Which of 9 crystals of space group P3m1 that contain phosphorus has a minimum direct gap of 1.2 eV, to within 0.1 eV? I answer it with G0W0@PBE in VASP, one candidate after another. These values use structures that I first relax with PBEsol.

I start from the known mean atomic mass of the candidates, listed here.

| candidate | mean atomic mass (u) |
|---|---|
| AlBPN | 21 |
| LaAlP2 | 57 |
| Al6As5P | 47 |
| Al2InSbP2 | 59 |
| Al2GaAs2P | 51 |
| Al2InAsP2 | 51 |
| Al2InAs2P | 58 |
| AlGa2AsP2 | 51 |
| Al2GaAsP2 | 43 |

For crystals of space group P3m1 that contain phosphorus, earlier results show the minimum direct gap mostly falling as the mean atomic mass rises. I use this to pick the next candidate.

For AlGa2AsP2, the first candidate, the minimum direct gap comes out at 2.4 eV.

Since the result lies above the target, I pick Al2InAs2P, whose mean atomic mass is higher at 58 u. It gives 1.7 eV.

Too high, so I move to a higher mean atomic mass. Al2InSbP2 has 59 u and comes out at 1.2 eV.

This lies within the tolerance, so the search ends with this crystal after three runs.